## Screening of crystals of the WC type for a chosen elastic constant C11

Among 12 crystals of the WC type, one with an elastic constant C11 of 182 GPa is sought. The tolerance is 20 GPa. Calculations use PET-OMAD-S in UPET 0.3.1 and cover one candidate per run.

The mean nearest-neighbour distance of each candidate is known from earlier calculations. The values are listed below.

| candidate | mean nearest-neighbour distance (Å) |
|---|---|
| ZrSe | 2.72 |
| TaC | 2.26 |
| ZrTe | 2.90 |
| TaN | 2.22 |
| WP | 2.45 |
| CuRu | 2.60 |
| YTe | 3.07 |
| HfS | 2.58 |
| NbN | 2.22 |
| WC | 2.19 |
| CuPt | 2.64 |
| TiSe | 2.57 |

For crystals of the WC type, earlier results link the mean nearest-neighbour distance to the elastic constant C11. A larger mean nearest-neighbour distance mostly means a lower elastic constant C11. Candidates are chosen accordingly.

The search starts with CuPt. The calculated elastic constant C11 is 347 GPa. Since the value is too high, ZrTe follows. Its mean nearest-neighbour distance of 2.90 Å is larger. The calculation gives 144 GPa. The value lies below the target. So the next candidate should have a smaller mean nearest-neighbour distance. ZrSe is chosen, at 2.72 Å. Its result is 183 GPa. This crystal matches the target of 182 GPa. The search is complete after three runs.